Which of the crystals that contain boron meets the lattice thermal conductivity at 300 K requirement

Among 11 crystals that contain boron, the task is to find one with a lattice thermal conductivity at 300 K of 21 W/(m K), within 4 W/(m K). The lattice thermal conductivity at 300 K is calculated with PET-OMat-S in UPET, one candidate at a time.

The following table gives the Debye temperature of the candidates, based on earlier calculations.

```
candidate          elastic Debye temperature (K)
Ga3B2P5 (R3m)                             527.11
GaB3P4 (P-43m)                            733.63
B4P3N (P-43m)                            1143.99
BPO4 (I-4)                                738.99
GaB2SbAs2 (I-4m2)                         420.14
LuBO3 (R-3c)                              466.01
LiPbBO4 (I-4)                             354.01
BP (zinc blende)                         1020.91
In2BP3 (I-4m2)                            353.67
Al2GaBN4 (I-4)                            921.79
AlBAsN (R3m)                              682.51
```

Since earlier results for crystals that contain boron mostly pair a higher Debye temperature with a higher lattice thermal conductivity at 300 K, the Debye temperature of each candidate serves as a guide to its lattice thermal conductivity at 300 K.

A first calculation for AlBAsN gives a lattice thermal conductivity at 300 K of 118 W/(m K).

That is too high. A candidate with a lower Debye temperature is needed, so LuBO3 (466.01 K) comes next and gives 8 W/(m K).

A linear estimate from the last two results places the target near a Debye temperature of 491.60 K. The closest remaining candidate is Ga3B2P5 (527.11 K), which gives 27 W/(m K).

Summary of the search: no match was found. The Debye temperature of the wanted crystal is expected to lie between 466.01 K and 527.11 K, based on the values obtained so far and the selection rule. The untried candidates all fall outside this range. The closest computed value is 27 W/(m K), for Ga3B2P5.